For Al4N3F3 (C2), where does the effective hole mass hit 1.901 mₑ, to within 0.020 mₑ, as we vary the biaxial strain in the (001) plane? We find out with PBE in Quantum ESPRESSO. Now, runs can be done at -2, -1, 0, +1 and +2 %, but not at any other setting.

Beginning at +2 %, the result is 2.205 mₑ. The first run lay at the limit of the available settings, and its value is too high. Of the settings left, +1 % is taken next. The result is 2.151 mₑ.

Since the last step went the right way without reaching the target, 0 % is next, and it gives 1.983 mₑ. Right direction, not enough distance, so we push on to −1 %, which gives 1.914 mₑ. This lands close enough to 1.901 mₑ, so we are done after four runs.